At which biaxial strain in the (010) plane does the density of La4FeCuO8 (Cmmm) reach 6.68 g/cm³, within 0.01 g/cm³? We answer this with calculations using PBEsol in VASP. For this question, the set of allowed settings is fixed: -1.6, -0.8, 0, +0.8 and +1.6 %.

The first setting tried is 0 %, which gives 6.76 g/cm³.

The next run uses +0.8 % and gives 6.69 g/cm³. This choice follows from two facts: the value so far is too high, and stretching a crystal usually lowers its density.

This is within the tolerance, so the search ends.